Zr4As4C (I4/mmm): density controlled by pressure

A series of PET-MAD-S 1.6+D3(BJ) calculations with UPET 0.3.1 was used to identify the pressure at which the density of Zr4As4C (I4/mmm) comes to 4.85 g/cm³, within 0.01 g/cm³. Calculations are available only at the following settings: 0, 0.5, 1 and 2 GPa.

At 0 GPa, the calculation gives 4.82 g/cm³.

It is known that pressure raises the density. As the value so far was too low, the search moved to 1 GPa, where the result was 4.88 g/cm³.

A straight line through the last two runs reaches the target at about 0.50 GPa. The nearest available setting, 0.5 GPa, gives 4.85 g/cm³.

With the target of 4.85 g/cm³ reproduced within the tolerance, the search is complete.